At which pressure does the lattice parameter c of Al8TeSe3O8 (C2/m) come to 6.4305 Å, within 0.0050 Å? This is determined with PBEsol in the unnamed code. Computations were restricted to 0, 2.5, 5 and 7.5 GPa.

We start at 0 GPa, which gives 6.5046 Å.

As pressure usually shortens the lattice parameters and the result so far is too high, the search moves to 2.5 GPa, giving 6.4656 Å.

From a straight line through the last two results, the target lies at about 4.8 GPa. We run at 5 GPa, the nearest setting available, and obtain 6.4329 Å.

The target of 6.4305 Å is thus met within tolerance, after three runs.